We search 9 crystals of three elements for a Fermi velocity of 10.8 ×10⁵ m/s, within 0.3 ×10⁵ m/s, with one MVS calculation in VASP per candidate. Prior to these calculations, the structures were relaxed with r2SCAN. Each candidate's mean atomic mass, already known, is listed in the table.

\begin{tabular}{lrr}
\hline
candidate & structure & mean atomic mass (u) \\
\hline
Ti2SiN & R3m & 34.5 \\
Ti2InN & R3m & 56.1 \\
AlFeCo2 & Heusler & 50.2 \\
Ti2AlN & R3m & 34.2 \\
Pt2TeSe & P4/mmm & 149.2 \\
Ti2GaN & R3m & 44.9 \\
Cu2AgPt & I4/mmm & 107.5 \\
Cu2AgAu & I4/mmm & 108.0 \\
Pt2SeO & P4/mmm & 121.3 \\
\hline
\end{tabular}

The choice uses the trend found earlier for crystals of three elements: a higher mean atomic mass mostly comes with a higher Fermi velocity.

1. For the first candidate, Ti2AlN, the Fermi velocity is 4.0 ×10⁵ m/s.
2. Being too low, the result calls for a higher mean atomic mass. Pt2SeO, with 121.3 u, gives 7.7 ×10⁵ m/s.
3. A higher mean atomic mass should raise the result, so Pt2TeSe (149.2 u) is calculated next, giving 11.3 ×10⁵ m/s.

Based on the results so far and the search rule, the wanted crystal should have a mean atomic mass between 121.3 u and 149.2 u, but none of the untried candidates falls in this range. The closest result was that of Pt2TeSe, 11.3 ×10⁵ m/s.